The question was which of 11 crystals that contain cadmium would give a shear modulus of 16.7 GPa, with a tolerance of 0.2 GPa. Candidates were calculated one after the other with PET-OMAD-S+D3(BJ) in UPET. The table below gives the mean nearest-neighbour distance for each candidate, taken from calculations made earlier.

<table>
<tr><th>candidate</th><th>structure</th><th>mean nearest-neighbour distance (Å)</th></tr>
<tr><td>ZnCd2S3</td><td>Imm2</td><td>2.37</td></tr>
<tr><td>InCd2CuSe4</td><td>I-42m</td><td>2.46</td></tr>
<tr><td>Cd4TeSe2S</td><td>Pmm2</td><td>2.59</td></tr>
<tr><td>Mg2ZnCdSe4</td><td>P3m1</td><td>2.50</td></tr>
<tr><td>MgZn3Cd4Te8</td><td>I-4m2</td><td>2.66</td></tr>
<tr><td>Cd6TeSe3S2</td><td>P3m1</td><td>2.57</td></tr>
<tr><td>CdSe</td><td>zinc blende</td><td>2.61</td></tr>
<tr><td>CdS</td><td>wurtzite</td><td>2.50</td></tr>
<tr><td>Mg3ZnCd4Te8</td><td>I-4m2</td><td>2.71</td></tr>
<tr><td>MgZn2CdSe4</td><td>Pm</td><td>2.45</td></tr>
<tr><td>Mg3Cd5S8</td><td>Pm</td><td>2.45</td></tr>
</table>

Previous results for crystals that contain cadmium pointed to a lower shear modulus in those with a larger mean nearest-neighbour distance, and this served as the guide for the search.

1. We started with Cd4TeSe2S, which gave 13.7 GPa.
2. The value fell short of the target, so the search turned to a crystal with a smaller mean nearest-neighbour distance, InCd2CuSe4 at 2.46 Å. The result was 16.6 GPa.

This was the crystal in question, found after two runs.